### Finding a set effective hole mass among crystals of three elements

This entry searches 9 crystals of three elements for one with an effective hole mass of 0.26 mₑ, within 0.04 mₑ. Candidates are calculated one by one with WC in Elk 10.4.9. Before these calculations, all structures had been relaxed with PBEsol. From earlier calculations, the candidates have the following values of band gap.

| candidate | band gap (eV) |
|---|---|
| BaLiBi (P-6m2) | 0.3 |
| AlB3N4 (P-43m) | 3.5 |
| TiSiC2 (R3m) | 1.2 |
| TiNiSi (half-Heusler) | 0.8 |
| TiPdGe (half-Heusler) | 0.7 |
| CaMg2As2 (P-3m1) | 1.2 |
| CaMg2Bi2 (P-3m1) | 0.5 |
| CaMg2Sb2 (P-3m1) | 0.7 |
| Mg3AsP (P3m1) | 1.0 |

For crystals of three elements, band gap and effective hole mass mostly rise together: a larger band gap, a larger effective hole mass. This guides which candidate comes next.

First candidate: CaMg2Sb2, with 0.21 mₑ. That is too low. So the next candidate has a larger band gap: Mg3AsP, with 1.0 eV. It gives 0.23 mₑ. This crystal meets the target. Done.